The aim is to find the biaxial strain in the (001) plane at which the volume per atom of Bi3SbTe6 (R3m) reaches 33.62 Å³, within 0.02 Å³. This is determined from PET-OMat-S+D3(BJ) calculations in UPET. Only the following settings can be computed: -1, -0.5, 0, +0.5 and +1 %.

The first run, at 0 %, gives 33.38 Å³. The value so far is too low. Since stretching a crystal usually gives it more volume, the next setting is +0.5 %, which gives 33.50 Å³. From a straight line through the two latest points, the target lies at about +1.00 %. At +1 %, the nearest setting, the result is 33.61 Å³. The result lies close enough to the target of 33.62 Å³, so no further run is needed.